This section reports on a search for the biaxial strain in the (0001) plane at which Si3Ge4Sn2C (R3m) attains a volume per atom of 23.88 Å³, with a tolerance of 0.08 Å³. All runs use PBE in SIESTA 5.4.2. Only the settings -1.5, 0, +1.5 and +3 % are open to calculation in the present work.

The initial run was made at 0 % and produced 22.73 Å³. It is established that stretching a crystal usually gives it more volume. Given that the value so far is too low, the next setting to examine is +1.5 %, and its result is 23.29 Å³.

A straight line through the last two runs reaches the target at about +3.1 %. The nearest available setting is +3 %, which gave 23.85 Å³. The tolerance is met, and the search is accordingly closed.